Search over the biaxial strain in the (001) plane for VCr3B3C (Amm2), target density 6.28 g/cm³, tolerance 0.01 g/cm³. Method PBEsol, program GPAW 26.7.0. Available settings for the runs: -1.6, -0.8, 0, +0.8 and +1.6 %. No other values can be run.

At 0 % the first run gives 6.38 g/cm³.
Current value: too high. Since stretching a crystal usually lowers its density, the next setting is +1.6 %. Result: 6.24 g/cm³.
The last two runs, joined by a straight line, put the target near +1.14 %. At +0.8 %, the nearest setting, the result is 6.31 g/cm³.
Search ended without a match. The results for +0.8 % and +1.6 %, which are neighbouring settings, lie on either side of 6.28 g/cm³, both outside tolerance. +0.8 % is closest at 6.31 g/cm³. Interpolated setting for the target: about +1.14 %.

Below is a list of each run from first to last.

```
strain (%)	density (g/cm³)
0	6.38
1.6	6.24
0.8	6.31
```